The question: which of 8 crystals of space group Pm has an effective hole mass of 0.65 mₑ, within 0.05 mₑ? The effective hole mass is calculated with PBEsol in VASP, one candidate at a time.

Previous calculations already give one property for each candidate. That property is the minimum direct gap. The table shows it.

```json
[
  {"candidate": "Na2TeH2O", "minimum direct gap (eV)": 1.48},
  {"candidate": "V3Ga3N8", "minimum direct gap (eV)": 0.92},
  {"candidate": "CdPbS2O6", "minimum direct gap (eV)": 3.19},
  {"candidate": "Cd2Ag4GeSnS8", "minimum direct gap (eV)": 0.36},
  {"candidate": "Zn2Pb2TeSe3", "minimum direct gap (eV)": 0.94},
  {"candidate": "Y3Al3Ga2N8", "minimum direct gap (eV)": 1.90},
  {"candidate": "Mg3Zn4CdO8", "minimum direct gap (eV)": 0.85},
  {"candidate": "Zn6Cd2TeSeS6", "minimum direct gap (eV)": 0.55}
]
```

For crystals of space group Pm, minimum direct gap and effective hole mass tend to rise together. A larger minimum direct gap mostly means a larger effective hole mass. This trend steers the search. First candidate: Na2TeH2O, with an effective hole mass of 1.06 mₑ. The result is too high. Mg3Zn4CdO8 has a smaller minimum direct gap, namely 0.85 eV. It comes out at 0.67 mₑ. With 0.67 mₑ, Mg3Zn4CdO8 reaches the target of 0.65 mₑ. The search ends after two runs.